We want to find the biaxial strain in the (111) plane that brings the birefringence of SiC (zinc blende) to -0.0372, within 0.0030. The birefringence is calculated with PBEsol, using Quantum ESPRESSO 7.5. Only the settings -2, -1, 0, +1 and +2 % can be used for the calculations.

The first run, at 0 %, gives 0.0000. Since the result is too high and the direction is not known from a single run, we try -1 %. This gives 0.0170.

From the last two runs, a linear estimate places the target near +2.2 %. The run at +2 %, the nearest available setting, gives -0.0356. This is within the tolerance, so the search ends here after three runs.